Selecting one of the crystals that contain thallium by its effective electron mass

Among 11 crystals that contain thallium, we seek one whose effective electron mass is 0.29 mₑ, to within 0.01 mₑ. Each candidate is calculated in turn with r2SCAN, using the unnamed code. We begin from the values of minimum direct gap found in earlier calculations, which are given for each candidate in the table.

\begin{tabular}{lrr}
\hline
candidate & structure & minimum direct gap (eV) \\
\hline
ScZnTlO4 & R3m & 1.422 \\
YTlO3 & R32 & 1.751 \\
LiTl2SbI6 & Fm-3m & 2.413 \\
ZnAlTlO4 & R3m & 1.379 \\
ZnTlF3 & cubic perovskite & 4.501 \\
Tl3AsSe2S & Cm & 0.981 \\
Tl2CuAuO2 & C2/m & 1.385 \\
Tl2ICl & P4/mmm & 2.106 \\
ZnInTlO4 & R3m & 0.366 \\
Tl3AsSe3 & R3m & 1.012 \\
Tl2SnCl6 & Fm-3m & 2.957 \\
\hline
\end{tabular}

The choice is guided by a tendency seen in earlier results for crystals that contain thallium: a larger minimum direct gap mostly goes with a larger effective electron mass. The search starts at LiTl2SbI6, whose calculated effective electron mass is 0.38 mₑ. The result exceeds the target. We therefore turn to ScZnTlO4, whose minimum direct gap is smaller at 1.422 eV, and obtain 0.26 mₑ. Assuming a straight-line relation between the last two results, we arrive at a minimum direct gap of about 1.670 eV. Taking YTlO3, at 1.751 eV the nearest remaining, we find 0.29 mₑ. The value is within the tolerance of the target, and this crystal is the one sought.